# Choosing the pressure at which KSi2BO6 (P2_12_12_1) attains a required density

This section looks for the pressure at which the density of KSi2BO6 (P2_12_12_1) comes to 2.924 g/cm³ (to within 0.010 g/cm³). The calculations use PBEsol in the unnamed plane-wave code. Only the settings 0, 1.5, 3 and 4.5 GPa are available for calculation.

The first run, at 0 GPa, gives 2.729 g/cm³. As things stand the result is too low. We know that pressure raises the density, and this points towards 3 GPa. That setting gives 2.865 g/cm³. A straight line through the last two runs reaches the target at about 4.3 GPa. The nearest available setting is 4.5 GPa, which gives 2.924 g/cm³. The value lies inside the tolerance, so the search finishes with three runs.